This section determines the number of layers that gives SnSeS (P3m1) a minimum direct gap of 1.10 eV, within 0.03 eV, from r2SCAN+rVV10 calculations in VASP. The geometries stem from an earlier relaxation at the PBE+D3(BJ) level. The available settings are limited to 1, 2, 3 and 4 layers.

We start at 1 layer and obtain 1.66 eV.

Since the first run starts from the edge of the range and gives too high a value, the search can only move one way. The run with 3 layers follows and gives 1.30 eV.

The direction is right but the step too small, so the next run uses 4 layers and gives 1.12 eV.

This lies within the tolerance of the target, and the search ends here.